### Determination of the strain along [100] under uniaxial stress at which Sr2TiSnO6 (I4/m) attains a target minimum direct gap

For Sr2TiSnO6 (I4/m), the strain along [100] under uniaxial stress giving a minimum direct gap of 3.053 eV, with a tolerance of 0.005 eV, was searched for. The calculations were carried out at the PBEsol level using SIESTA. For this search, computations are limited to the settings -1.6, -0.8, 0, +0.8 and +1.6 %.

The starting point was 0 %, for which 3.008 eV was found.

The first value lies below the target. To establish which way to proceed, a second run was carried out at +1.6 %. The result was 2.952 eV.

A straight line through the last two runs reaches the target at about -1.29 %. The nearest available setting, -1.6 %, was used next and gave 3.056 eV.

This lies within the tolerance, and the search is ended.